## Finding the strain along [010] under uniaxial stress that gives Co2RhIr (Cm) the wanted mean nearest-neighbour distance

I want to know at which strain along [010] under uniaxial stress the mean nearest-neighbour distance of Co2RhIr (Cm) comes to 2.5526 Å, within 0.0004 Å. To find out, I run PET-OMat-S calculations in UPET. The settings at which I am able to carry out runs are -2, -1, 0, +1 and +2 %.

I begin at −2 %, which gives 2.5422 Å. My result is too low at this point. Since stretching a crystal usually moves its atoms apart, the next setting should be −1 %. It gives 2.5469 Å. A linear estimate based on the last two runs gives about +0.2 %. Since 0 % is the nearest setting available, I run it and find 2.5497 Å. Fitting a straight line through the two latest runs, I estimate +1.0 %. At +1 %, the closest setting available, the value is 2.5514 Å. From the last two runs, a straight line suggests about +1.7 %. I take +2 %, the nearest available setting, which gives 2.5525 Å. That meets the tolerance, and the search is complete.

Here, in the order in which I made them, are all the runs discussed so far.

```json
[
  {"strain (%)": -2, "mean nearest-neighbour distance (Å)": 2.5422},
  {"strain (%)": -1, "mean nearest-neighbour distance (Å)": 2.5469},
  {"strain (%)": 0, "mean nearest-neighbour distance (Å)": 2.5497},
  {"strain (%)": 1, "mean nearest-neighbour distance (Å)": 2.5514},
  {"strain (%)": 2, "mean nearest-neighbour distance (Å)": 2.5525}
]
```